The formation energy is to be calculated with rev-vdW-DF2 in CP2K, one crystal at a time, until one of 12 crystals that contain bromine is found with a value of -0.7167 eV/atom, within 0.0700 eV/atom. Before the search starts, the mean nearest-neighbour distance of the candidates is already available from earlier calculations. The values are collected here.

```json
[
  {"candidate": "CsSrBr2Cl (Pm)", "mean nearest-neighbour distance (Å)": 3.1026},
  {"candidate": "ScBr2 (fluorite)", "mean nearest-neighbour distance (Å)": 2.9242},
  {"candidate": "CsRbCd2Br6 (Fm-3m)", "mean nearest-neighbour distance (Å)": 2.9997},
  {"candidate": "K2PdBr4 (P4/mmm)", "mean nearest-neighbour distance (Å)": 2.7422},
  {"candidate": "CsRbPdBr5Cl (Imm2)", "mean nearest-neighbour distance (Å)": 2.7460},
  {"candidate": "Ru2BrCl5 (Amm2)", "mean nearest-neighbour distance (Å)": 2.3850},
  {"candidate": "Cs3RbBr4 (Im-3m)", "mean nearest-neighbour distance (Å)": 3.6884},
  {"candidate": "SrCaBrCl3 (R3m)", "mean nearest-neighbour distance (Å)": 2.9488},
  {"candidate": "CsRbPdIBr5 (Imm2)", "mean nearest-neighbour distance (Å)": 2.8209},
  {"candidate": "Na2PdI2Br4 (I4/mmm)", "mean nearest-neighbour distance (Å)": 2.8266},
  {"candidate": "K2Ca2BrCl5 (Cmmm)", "mean nearest-neighbour distance (Å)": 2.8367},
  {"candidate": "ZrPtAs2Br2 (Pm)", "mean nearest-neighbour distance (Å)": 2.6435}
]
```

Earlier results for crystals that contain bromine show that those with a larger mean nearest-neighbour distance mostly have a lower formation energy. This guides the choice of the next candidate.

1. Candidate 1 is K2PdBr4, giving -1.3891 eV/atom.
2. The result lies below the target, which points to a smaller mean nearest-neighbour distance. The next candidate is Ru2BrCl5, with 2.3850 Å, and it gives -0.7064 eV/atom.

This crystal is the one that was looked for, so the search ends here.